VGa3 (Pm-3n): finding the strain along [001] under uniaxial stress that gives the wanted uniaxial stress

We want the uniaxial stress of VGa3 (Pm-3n) to be -2.98 GPa, give or take 0.30 GPa. The setting we change is the strain along [001] under uniaxial stress. Each run is a PBEsol calculation in GPAW. Pick from -1.6, -0.8, +0.8 and +1.6 %. Those are the only settings we can run.

Our first setting is +0.8 %. It gives 1.36 GPa. With the value too high, we look to what we know: more stretching needs more tensile stress. This points to -1.6 %, which gives -2.83 GPa. That is within the tolerance, so the search stops here.